Which of 9 films that contain hafnium has a density of states near the Fermi level of 0.80 states/eV per atom, within 0.04 states/eV per atom? Candidates are calculated one at a time with PBE in GPAW 26.7.0. From earlier calculations, the mean nearest-neighbour distance of each candidate is known. The values are given in the following table.

```
candidate           crystal structure                   film  mean nearest-neighbour distance (Å)
YHfCoNi(010)                   Pmc2_1                 15.4 Å                                 2.57
HfMoC(11-20)                     P3m1                  6.3 Å                                 2.10
Hf5Nb3V2C10(11-20)                  –  8 Å, V at the surface                                 2.13
HfTiSi4(010)                     Amm2                  7.2 Å                                 2.50
Hf3Sb(0001)                  P6_3/mmc                  7.7 Å                                 3.06
Hf4InAg(100)                     C2/m                 11.6 Å                                 2.99
HfTi2N3(001)                     Immm                 13.9 Å                                 2.12
HfC(001)                    rock salt                  4.7 Å                                 2.22
Hf2Ga(101)                     I4/mcm                  4.2 Å                                 2.80
```

For films that contain hafnium, earlier results indicate that the density of states near the Fermi level is mostly higher when the mean nearest-neighbour distance is larger. This rule guided the next choice.

The first calculation is for HfTi2N3(001) and gives 0.39 states/eV per atom.

The value is under the target. Next is HfTiSi4(010), whose mean nearest-neighbour distance is larger, at 2.50 Å. The result is 0.72 states/eV per atom.

From the last two results, a linear estimate gives roughly 2.59 Å for the mean nearest-neighbour distance. The candidate left that comes nearest is YHfCoNi(010) (2.57 Å). It gives 0.82 states/eV per atom.

With this result the search is complete: this crystal is the one required.